At what biaxial strain in the (0001) plane does the strain normal to the plane of CdPtF6 (R-3) come to -2.0 %, within 0.2 %? To find out, calculations were run with PBEsol in GPAW. Calculations are available only at the settings -2.4, -1.2, +1.2 and +2.4 %.

The initial run is made at +1.2 % and gives -1.0 %.

It is established that a crystal that is stretched in a plane usually gets thinner across it. Since the value so far is too high, the search moved to +2.4 %, where the calculation gave -2.1 %.

Since this value is within the tolerance of the target value, no further runs are needed.